Finding the strain along [100] under uniaxial stress at which WMoN2 (Pmm2) has the Fermi velocity we want

Here is the question. At which strain along [100] under uniaxial stress does the Fermi velocity of WMoN2 (Pmm2) reach 5.567 ×10⁵ m/s, within 0.006 ×10⁵ m/s? We answer it with vdW-DF-cx calculations in SIESTA 5.4.2. Nothing between the listed points is computed. The available settings are -1.5, -0.75, 0, +0.75 and +1.5 %.

At 0 %, the first run gives 5.524 ×10⁵ m/s. We are below the target. To learn which way to move, we run at -1.5 %. The result is 5.568 ×10⁵ m/s. That is close enough to the target. The search took two runs. Between the runs, interpolation gives about -1.466 % for a value of exactly 5.567 ×10⁵ m/s.